# A search of crystals that contain indium for a chosen Young's modulus

A Young's modulus of 303 GPa, within 8 GPa, is sought among 13 crystals that contain indium. The Young's modulus of each candidate is obtained separately from a PET-OMat-S calculation in UPET 0.3.1. The table below lists the formation energy for each candidate, taken from earlier calculations.

```
candidate	structure	formation energy (eV/atom)
InSn5	F222	0.0191
Y4AlInN6	P3m1	-1.2019
LaIn2Ni	Cmmm	-0.4244
Sc2AlInN4	Fmmm	-1.1093
YScIn2N4	I-4m2	-0.7688
Al3InBi3As	Cm	-0.0010
LiLa2ZnIn2	P-6m2	-0.3965
Al3In5P8	C2/m	-0.0402
Li2In5Ag	I4/mmm	-0.1633
Zr2GaInN4	Cmmm	-0.6931
AlGa4InSb6	Cm	-0.1294
In2SN	R-3m	0.0218
In4SbAsP2	R3m	-0.1645
```

For crystals that contain indium, earlier calculations indicate that where the formation energy is higher, the Young's modulus is mostly lower. This trend steers the search.

The first candidate is Al3In5P8, with a calculated Young's modulus of 55 GPa. Since the result lies below the target, the next candidate should have a lower formation energy. The crystal Sc2AlInN4, with -1.1093 eV/atom, gives 303 GPa. The value is close enough to the target of 303 GPa, so the search ends with this crystal.